At which pressure does the volume per atom of Nb (bcc) come to 17.8 Å³, within 0.1 Å³? This is determined with PBE in ABINIT. Computations were restricted to 0, 4, 8 and 16 GPa.

At 0 GPa, the first run yields 18.2 Å³.

The value so far is too high. Since pressure lowers the volume per atom, the next setting is 8 GPa, which gives 17.4 Å³.

From a straight line through the last two results, the target lies at about 4.0 GPa. We run at 4 GPa, the nearest setting available, and obtain 17.8 Å³.

This is within tolerance of the target, and the search ends.